**Adjusting pressure to reach a target lattice parameter c for Al2PN (P-6m2)**

Search over pressure for Al2PN (P-6m2): the lattice parameter c should come to 5.1841 Å within 0.0200 Å. Calculations: LDA, VASP. The available settings are 0, 2, 4 and 6 GPa, and no runs can be made at other values.

Initial setting 2 GPa gives 5.3916 Å.

Current value: too high. It is known that pressure usually shortens the lattice parameters. This points to 6 GPa as the next setting, and it gives 5.1907 Å.

6 GPa gives 5.1907 Å, within tolerance. Search done after two runs.